**Screening crystals that contain silicon by mean nearest-neighbour distance**

The question is which of 12 crystals that contain silicon has a mean nearest-neighbour distance of 2.33 Å, within 0.04 Å. I calculated the mean nearest-neighbour distance one candidate at a time with PBEsol in GPAW.

The mean atomic mass is already known for every candidate, as listed below.

```
candidate           mean atomic mass (u)
Co2Pd2Si3Ge (Pm)                   60.95
NaScSi2O6 (C2/c)                   22.01
Co2WSiO7 (Cm)                      40.16
CaSiB12 (P4/mmm)                   14.13
Zr3Hf2SiCN3 (Imm2)                 71.28
PdIrSiGe (Pm)                      99.84
Si2N2O (Imm2)                      20.04
SiSn3 (P-6m2)                      96.05
Si2CN4 (Aea2)                      17.74
Si7GeSn12 (Pm)                     84.69
Pt2SiGe (P2_1/c)                  122.72
VWSi2 (Pmmm)                       72.74
```

Among crystals that contain silicon, a higher mean atomic mass has mostly gone with a larger mean nearest-neighbour distance in earlier results. I relied on that when picking candidates.

I began with CaSiB12. Its mean nearest-neighbour distance comes out at 1.85 Å.

To bring the value up, Co2Pd2Si3Ge is chosen for its higher mean atomic mass (60.95 u). Result: 2.31 Å.

This crystal is the one I was searching for.